The task is to find, among 11 films with (100) faces, one whose ionisation energy is 3.58 eV, within 0.10 eV. I calculate candidates one by one with PBE in VASP.

The table below lists the band gap of each candidate from earlier calculations.

```
candidate         crystal structure                     film  band gap (eV)
LiBeAs(100)                  P4/nmm                    7.5 Å           1.29
ZrTiO4(100)                   I-4m2                    3.9 Å           3.54
SnPb4S5(100)                 I4/mmm                    8.5 Å           1.20
Al3GaO6(100)                      –  12 Å, Ga at the surface           3.54
Ga2In3P5(100)                 I-4m2                    8.2 Å           1.28
YAl3N4(100)                    C2/m                   19.8 Å           1.15
Al2Ga3As3P2(100)               Imm2                    4.0 Å           1.88
Sc5GaN6(100)                   C2/m                   20.3 Å           0.21
YAlGaN3(100)                   P2_1                   10.2 Å           1.87
In4SeS5(100)                     C2                   19.5 Å           0.45
ScGaO3(100)                    Pnma                    8.1 Å           2.44
```

For films with (100) faces, earlier results show the band gap and the ionisation energy mostly rising together. I use this to pick the next candidate.

The first candidate is Ga2In3P5(100), with an ionisation energy of 5.19 eV. Too high, so I move to a smaller band gap. In4SeS5(100) has 0.45 eV and comes out at 5.96 eV. In4SeS5(100) goes the wrong way, contrary to the rule of thumb. The band gap alone does not decide the result. Since the result lies above the target, I pick Sc5GaN6(100), whose band gap is smaller at 0.21 eV. It gives 3.52 eV. This lies within the tolerance, so the search ends with this crystal after three runs.